In this part we want to find which of 13 crystals of four elements has a minimum direct gap of 5.9 eV, within 0.2 eV. The minimum direct gap is calculated for one candidate at a time with mBJ in VASP 6.6.1. The geometries were relaxed first, using PBEsol, and then kept fixed for these calculations. Here is the mean atomic mass of each candidate, which is known before the search starts.

\begin{tabular}{lrr}
\hline
candidate & structure & mean atomic mass (u) \\
\hline
SrCaHf2O6 & P4/mmm & 58.1 \\
Zn3In2GeO8 & Cm & 44.7 \\
TiZn2GeO6 & R3 & 34.7 \\
Mg2ZnCdSe4 & P4mm & 67.8 \\
SiGeSnO6 & P2 & 35.0 \\
AlCuSn2P4 & I-4 & 56.5 \\
CuAuRe2O8 & I-4 & 63.4 \\
TiSnPb2O6 & Imm2 & 67.7 \\
Al2GaIn2Sb5 & Imm2 & 96.2 \\
Mg3ZnSn2O8 & R-3m & 36.0 \\
KSn2BiO6 & P4/mmm & 58.1 \\
Sc2SiGeO7 & Cm & 27.5 \\
Mg2HfSnO6 & P4/mmm & 44.2 \\
\hline
\end{tabular}

Previous results for crystals of four elements suggest that the mean atomic mass and the minimum direct gap tend to move in opposite directions: a higher mean atomic mass mostly means a smaller minimum direct gap. We let this guide our choice.

1. For TiSnPb2O6, our first candidate, we get a minimum direct gap of 3.0 eV.
2. This is lower than we want, so we went to Mg3ZnSn2O8, whose mean atomic mass of 36.0 u is lower. We get 2.8 eV.
3. This goes against the rule of thumb: Mg3ZnSn2O8 takes us further from the target. Clearly the mean atomic mass does not decide everything, so we continued. Since we are below the target, the next candidate should have a lower mean atomic mass. We choose Sc2SiGeO7, whose mean atomic mass is 27.5 u, and get 6.0 eV.

This matches 5.9 eV within the tolerance, so the search is over.